Biaxial strain in the (0001) plane needed for a chosen density in AlGa2As3 (P3m1)

I want the biaxial strain in the (0001) plane at which the density of AlGa2As3 (P3m1) reaches 4.579 g/cm³, within 0.010 g/cm³. I calculate it with PBEsol in VASP. The available settings are -1.2, 0, +1.2 and +2.4 %, and nothing in between.

I start at 0 %. It gives 4.757 g/cm³. I need to correct a value that is too high. Given that stretching a crystal usually lowers its density, the setting to try is +1.2 %. It yields 4.668 g/cm³. Drawing a straight line through the last two results, I expect the target at about +2.4 %. At +2.4 %, the nearest setting, the result is 4.580 g/cm³. That is within the tolerance, so I stop here.